# The biaxial strain in the (001) plane that gives Na2S (antifluorite) a chosen density

The target is a density of 1.905 g/cm³ for Na2S (antifluorite), within 0.005 g/cm³. The setting to vary is biaxial strain in the (001) plane. Each run uses rVV10 in VASP. The settings at which a calculation may be performed are restricted to -2, -1, 0, +1 and +2 %.

A first calculation at 0 % gives 1.877 g/cm³. So far the result was too low. It is known that stretching a crystal usually lowers its density. That pointed to -1 % as the next setting. The run gave 1.902 g/cm³. The run at -1 % gives 1.902 g/cm³. This meets the target of 1.905 g/cm³. The search took two runs.